### Finding the right strain along [100] under uniaxial stress for a chosen volume per atom in HfTi4N5 (I4/m)

The goal is a volume per atom of 9.988 Å³ for HfTi4N5 (I4/m), give or take 0.008 Å³. The question is what strain along [100] under uniaxial stress gets there. We use PET-OMat-S calculations in UPET to find out. Runs were possible at a fixed set of settings only. These were -2.4, -1.6, -0.8 and 0 %.

The search begins at -2.4 %, with a result of 9.969 Å³. The current value is too low. Here the physics helps, since stretching a crystal usually gives it more volume. The next setting is therefore -0.8 %. It gives 10.053 Å³.

The target lies between the results at -2.4 % and -0.8 %. So we try -1.6 %, which lies in between. It gives 10.011 Å³. No setting hits the target. -2.4 % and -1.6 % sit next to each other, and their results bracket 9.988 Å³. Both miss by more than the tolerance allows. -2.4 % comes closest, at 9.969 Å³. Drawing a straight line between them puts the target near -2.04 %.